At which pressure does the lattice parameter a of Al2Au (antifluorite) reach 5.9784 Å, within 0.0200 Å? Calculations with r2SCAN in GPAW answer this. Values are available at 0, 5, 10 and 20 GPa. Other settings have no entries.

At 0 GPa, the first run gives 6.0210 Å. So far the result is too high. We know that pressure usually shortens the lattice parameters. This points to 10 GPa, which gives 5.8781 Å.

Drawing a straight line through the last two results puts the target near 3.0 GPa. The closest setting we can use is 5 GPa. The result is 5.9435 Å. There is no setting within the tolerance. The target, 5.9784 Å, lies between the results for 0 GPa and 5 GPa. No other setting falls between these two. Of the two, 5 GPa is closer, with 5.9435 Å. A linear estimate for the target is about 2.7 GPa.